The task is to find a crystal with a maximum zone-centre phonon frequency without LO shift of 2464.4 cm⁻¹, within 100.0 cm⁻¹, among 10 crystals that contain hydrogen. Each candidate is calculated separately with PBEsol in VASP. The mean nearest-neighbour distance of each candidate has been calculated before. The table that follows reports these results.

\begin{tabular}{lr}
\hline
candidate & mean nearest-neighbour distance (Å) \\
\hline
Rb2CaH4 (I4/mmm) & 2.42 \\
YHF2 (P4/mmm) & 2.14 \\
BaScGeH (P-6m2) & 2.50 \\
CsRbMnH6 (F-43m) & 1.97 \\
Ca2PH3O6 (P-62m) & 1.41 \\
KNaH2O2 (Pm) & 1.46 \\
K4NiPtH4 (P4/mmm) & 2.07 \\
CaScSiH (P-6m2) & 2.36 \\
AcH2 (fluorite) & 2.53 \\
CaFeH3 (cubic perovskite) & 1.88 \\
\hline
\end{tabular}

Among crystals that contain hydrogen, a larger mean nearest-neighbour distance has in earlier results mostly gone together with a lower maximum zone-centre phonon frequency without LO shift. The search draws on this tendency. We begin with Rb2CaH4, which gives 1176.8 cm⁻¹. Too low a result points to a crystal with a smaller mean nearest-neighbour distance. The choice is CaFeH3, with 1.88 Å. It yields 1458.9 cm⁻¹. This is too low, so a crystal with a smaller mean nearest-neighbour distance comes next. It is KNaH2O2, with a mean nearest-neighbour distance of 1.46 Å, and it gives 3693.2 cm⁻¹. The search ends without a match. On the results so far and the rule that guided the search, the wanted crystal should have a mean nearest-neighbour distance between 1.46 Å and 1.88 Å. None of the untried candidates lies in that range. The closest result was that of CaFeH3, at 1458.9 cm⁻¹.